## Finding the biaxial strain in the (001) plane at which AlGa6Sb7 (Imm2) reaches a given volume per atom

In this exercise we look for the biaxial strain in the (001) plane at which AlGa6Sb7 (Imm2) has a volume per atom of 29.28 Å³, within 0.02 Å³. The calculations are done with r2SCAN in VASP 6.6.1. Runs are available only at -0.5, 0, +0.5 and +1 %, and no intermediate settings may be used.

A first calculation at 0 % yields 28.95 Å³. So far the value is too low. Since stretching a crystal usually gives it more volume, the next setting should lie on the side that corrects this, and we therefore try +0.5 %, which gives 29.12 Å³. A linear estimate from the last two points puts the target at roughly +0.97 %, so the next run is at +1 %, the nearest setting we can use. It yields 29.28 Å³. Since this is close enough to the target of 29.28 Å³, no further runs are needed.